# The mean nearest-neighbour distance across crystals that contain tin and the search for a desired value

The question is which of 10 crystals that contain tin has a mean nearest-neighbour distance of 2.447 Å, to within 0.020 Å. The mean nearest-neighbour distance is calculated for one candidate at a time with tblite at the GFN1-xTB level.

The mean atomic mass is already known for every candidate and is listed in the following table.

| candidate | structure | mean atomic mass (u) |
|---|---|---|
| Si5SnN8 | I-4 | 26.51 |
| Si3Ge2Sn | P3m1 | 58.04 |
| Si3Ge10Sn3 | Imm2 | 72.92 |
| Si2Ge7Sn3 | Cm | 76.73 |
| SiGe7Sn2 | Imm2 | 77.39 |
| Ge5Sn7 | Cm | 99.51 |
| Si4GeSn | Pmma | 50.61 |
| Si2Ge2Sn | R3m | 64.03 |
| SiGe8SnC2 | Cm | 62.65 |
| Si5SnC6 | Pm | 27.60 |

Among crystals that contain tin, a higher mean atomic mass has generally gone together with a larger mean nearest-neighbour distance in earlier results. The search makes use of this.

For Si2Ge2Sn, the first crystal calculated, the mean nearest-neighbour distance is 2.494 Å.

As the result exceeds the target, the next candidate should have a lower mean atomic mass. Si3Ge2Sn, with 58.04 u, yields 2.460 Å.

The result agrees with the target of 2.447 Å to within the tolerance, so this crystal is the one required.